Which of 9 crystals of four elements has a band gap of 3.8 eV, within 0.2 eV, was determined by calculating the band gap of the candidates one by one with PBEsol0 in VASP. The crystal structures had been relaxed beforehand with PBE.

Values of the mean atomic mass, available for all candidates beforehand, are collected below.

| candidate | mean atomic mass (u) |
|---|---|
| Sr2HfTiO6 (Fm-3m) | 49.8 |
| BaSrTi2O6 (I4mm) | 41.7 |
| Mg2TiSiO6 (Cm) | 22.1 |
| AlIn3Sb2As2 (Cm) | 95.6 |
| AlIn2Cu3O6 (C2/m) | 45.3 |
| BaSrZr2O6 (Pmn2_1) | 50.3 |
| GeSn4Te4S (R3m) | 109.0 |
| Ba2TiSnO6 (Pmm2) | 53.7 |
| Ga3InAs3N (Pmm2) | 70.3 |

Earlier results for crystals of four elements show that those with a higher mean atomic mass mostly have a smaller band gap. This trend was used to guide the choice of candidates.

1. The first candidate was Ga3InAs3N, for which a band gap of 0.6 eV was obtained.
2. A crystal with a lower mean atomic mass was required, since the result was too low. For Mg2TiSiO6, with 22.1 u, the calculation yielded 4.4 eV.
3. Since the value exceeded the target, BaSrTi2O6, with a higher mean atomic mass of 41.7 u, was calculated next, yielding 4.0 eV.

This crystal matches the target of 3.8 eV within the tolerance and was accordingly taken as the result of the search.